## Identification of a crystal with the required substitution energy among point defects in crystals that contain arsenic

Among 10 point defects in crystals that contain arsenic, one with a substitution energy of 1.634 eV within 0.090 eV is searched for. Each candidate is calculated in turn with r2SCAN using GPAW.

The change in volume per atom of each candidate is known from earlier calculations and is listed below.

| candidate | crystal structure | defect | change in volume (%) |
|---|---|---|---|
| Nb4As3P | C2 | W-doped, cell of 32 atoms | -0.641 |
| CdAs2 | I4_122 | Ga-doped, cell of 24 atoms | -0.683 |
| Sb3AsSe3 | R3m | Sn-doped, cell of 28 atoms | -1.109 |
| AlInAs2 | P3m1 | Mg-doped, cell of 36 atoms | 0.624 |
| B5As2P3 | Imm2 | Se-doped, cell of 30 atoms | 1.262 |
| B3AsP2 | Imm2 | Sn-doped, cell of 30 atoms | 1.750 |
| MgGa2SnAs4 | I-42m | Tl-doped, cell of 32 atoms | 1.753 |
| Ga3AlAs4 | P-42m | Fe-doped, −1.2% biaxial strain in the (001) plane, cell of 32 atoms | -0.008 |
| Ga3SbAs2 | P3m1 | S-doped, cell of 36 atoms | -0.937 |
| Al3As2P | I-4m2 | Ge-doped, cell of 30 atoms | 0.514 |

For point defects in crystals that contain arsenic, earlier calculations indicate that the substitution energy is mostly higher where the change in volume per atom is larger. Candidates are selected with this in mind.

A substitution energy of 0.294 eV is obtained for Sn-doped Sb3AsSe3, the first candidate.

The result is too low. Ge-doped Al3As2P, whose change in volume per atom is larger at 0.514 %, follows and gives 2.330 eV.

A straight line through the last two results puts the target at a change in volume per atom of about -0.041 %. Fe-doped Ga3AlAs4 comes nearest among those left (-0.008 %) and gives 1.609 eV.

With three runs made in total, this crystal is identified as the one sought.